Finding the biaxial strain in the (0001) plane that gives SrMgSe2 (R-3m) the maximum zone-centre phonon frequency without LO shift we want

This example shows how to search for the biaxial strain in the (0001) plane that brings the maximum zone-centre phonon frequency without LO shift of SrMgSe2 (R-3m) to 271.5 cm⁻¹, within 0.8 cm⁻¹. Each run is a PBEsol+D3 calculation in SIESTA. Runs are possible at -1.5, -0.75, 0, +0.75 and +1.5 %, and at no other settings in between or beyond these.

The first run, at 0 %, gives 264.3 cm⁻¹. We are below the target, and we cannot tell from one result which way to go. A run at +1.5 % gives 254.6 cm⁻¹. The last step went the wrong way, so we try -1.5 %, on the other side. It gives 271.4 cm⁻¹. The result is close enough to the target value of 271.5 cm⁻¹, so no further runs are needed.